Adjusting the share of Fe replaced by Co to reach a required maximum atomic spin moment of Fe3NiB2 (Fmm2)

For Fe3NiB2 (Fmm2), the share of Fe replaced by Co is sought at which the maximum atomic spin moment comes to 2.036 μB (within 0.010 μB). Calculations with PBE in FLEUR were used for this. The crystal structures had been relaxed beforehand with PBEsol, a different method from the one used here. Apart from 0, 33.3, 66.7 and 100 %, no settings are accessible to the runs.

At 66.7 %, a value of 1.931 μB is obtained.

Too low a value is obtained. To find the direction, a further run was made at 0 %, with a result of 2.030 μB. The target of 2.036 μB is thus met within tolerance, and the search stops here.